To find the strain along [100] under uniaxial stress giving Sc4InN5 (C2/m) a uniaxial stress of −4.93 GPa (tolerance 0.70 GPa), a series of PET-OMat-S calculations was run in UPET 0.3.1. Only the settings -2, -1, +1 and +2 % can be run.

The search starts at −1 %, with a result of −3.36 GPa. Given that the present value is too high and that more stretching needs more tensile stress, the appropriate next setting is −2 %. It gives −6.75 GPa. No setting satisfies the tolerance. The neighbouring settings −2 % and −1 % bracket the target of −4.93 GPa, and of these −1 % comes closest, with −3.36 GPa. Interpolating linearly between them places −4.93 GPa at about −1.5 %.